On the biaxial strain in the (0001) plane at which Li2TaNbO6 (R-3) attains a set minimum direct gap

For Li2TaNbO6 (R-3), the biaxial strain in the (0001) plane is varied until the minimum direct gap equals 4.65 eV within 0.01 eV. All runs use HSE06@PBE in GPAW 26.7.0. The geometries used here come from an earlier relaxation with PBE. Runs are restricted to the settings -1.5, 0, +1.5 and +3 %.

At -1.5 %, the first result is 4.92 eV. The result from the first run, made at one end of the settings, is too high. The search is thus confined to one side, and 0 % follows. The value obtained is 4.84 eV. A linear estimate from the last two runs puts the target near +3.6 %. The closest setting available is +3 %, which gives 4.65 eV. With this, the target of 4.65 eV is matched within the tolerance. The search ends here.